The task was to find, by calculation with LDA in SIESTA, the number of layers at which ZrCl2 (R3m) has a minimum direct gap of 1.448 eV within 0.010 eV. The relaxation of the structures was done separately, with PBE+D3(BJ), before these calculations. I should say that runs are possible at 1, 2, 3 and 5 layers and at nothing in between.

The first setting tried was 2 layers, and it gave 1.552 eV. This is above the target, but a single run doesn't show which way to move. A second run at 1 layer gave 1.669 eV. Since the last step took the result further from the target, the next run was at 5 layers, in the opposite direction. It gave 1.442 eV. That meets the target within the tolerance, so there was no need to go further. In all, the search used three runs.